Our target is an electron affinity of 2.9 eV, with a tolerance of 0.1 eV, somewhere among 15 films with (11-20) faces. We calculate the candidates one by one with PBEsol in Quantum ESPRESSO.

For each candidate, the band gap is already available from earlier calculations. The values are as follows.

\begin{tabular}{lrrr}
\hline
candidate & crystal structure & film & band gap (eV) \\
\hline
CuScO2(11-20) & P6\_3/mmc & 4.8 Å & 2.0 \\
ZnGaTlO4(11-20) & R3m & 8.5 Å & 0.5 \\
CdHgTeSe(11-20) & P3m1 & 4.5 Å & 1.7 \\
GeS(11-20) & R3m & 9.4 Å & 0.7 \\
Mg2Cd3Te5(11-20) & R3m & 9.2 Å & 1.8 \\
CaAlInO4(11-20) & R3m & 8.5 Å & 2.0 \\
YTeF(11-20) & R-3m & 8.2 Å & 1.1 \\
InTlS2(11-20) & P6\_3/mmc & 5.7 Å & 1.0 \\
MnCdTe2(11-20) & P3m1 & 6.8 Å & 0.4 \\
SrCd2Sb2(11-20) & P-3m1 & 4.7 Å & 1.3 \\
LaYS3(11-20) & P3m1 & 4.5 Å & 2.1 \\
AlInO3(11-20) & R3m & 4.9 Å & 1.2 \\
In5As3P2(11-20) & R3m & 4.2 Å & 1.6 \\
Na3YCl6(11-20) & R-3 & 10.5 Å & 4.4 \\
GaInSbAs(11-20) & P3m1 & 8.6 Å & 1.0 \\
\hline
\end{tabular}

Earlier results for films with (11-20) faces show that those with a larger band gap mostly have a smaller electron affinity. This guides which candidate to try next.

For the first candidate, SrCd2Sb2(11-20), the calculation gives 3.2 eV.

That is too high, so the next candidate has a larger band gap: In5As3P2(11-20), with 1.6 eV. It gives 3.6 eV.

The result for In5As3P2(11-20) moved away from the target, against the rule of thumb, so the band gap is not all that counts. The search goes on. Since the value is too high, we pick LaYS3(11-20), whose band gap is larger at 2.1 eV. The calculation gives 2.9 eV.

Its result is within the tolerance, so the search stops here with this crystal as the answer.